## Solution: a crystal among crystals of space group Cm that contain sulfur with a set band gap

The task is to find, among 9 crystals of space group Cm that contain sulfur, one whose band gap is 0.722 eV to within 0.040 eV. Each candidate is calculated separately with PBE in ABINIT. Before these calculations, the structures had been relaxed with PBEsol. The mean atomic mass of every candidate is already known and is listed below.

```
candidate   mean atomic mass (u)
CdHgS2                        94
CdHg3S4                      105
Cd2SeS                        84
ZnCd4Se3S2                    82
Mg2SeS                        40
Cd4SeS3                       78
Cd3HgS4                       83
Cd4Se3S                       90
ZnCd4S5                       68
```

Earlier results for crystals of space group Cm that contain sulfur show that those with a higher mean atomic mass mostly have a smaller band gap. This guides the choice.

1. Our first choice is Cd2SeS, and its band gap is 0.865 eV.
2. The result is above the target. We therefore turn to a crystal with a higher mean atomic mass, namely CdHgS2 (94 u), and obtain 0.345 eV.
3. A straight line through the last two results puts the target at a mean atomic mass of about 87 u. Among the remaining candidates, Cd4Se3S comes nearest, with 90 u, and gives 0.728 eV.

Since this result lies within the tolerance, this crystal is the one sought.